The minimum direct gap of ScAl2GaN4 (P-42m) as a function of biaxial strain in the (001) plane

The aim is the biaxial strain in the (001) plane that brings the minimum direct gap of ScAl2GaN4 (P-42m) to 4.52 eV within 0.02 eV. The calculations use HSE06 in VASP. The calculations start from structures previously relaxed with PBEsol. Calculations are available only at 0, +1.2, +2.4 and +3.6 %.

A first run at +1.2 % returns 4.63 eV. This is above the target, and a single run does not show which way to move, so a second run is made at +2.4 %. It gives 4.52 eV. This result lies within the tolerance, which ends the search after two runs.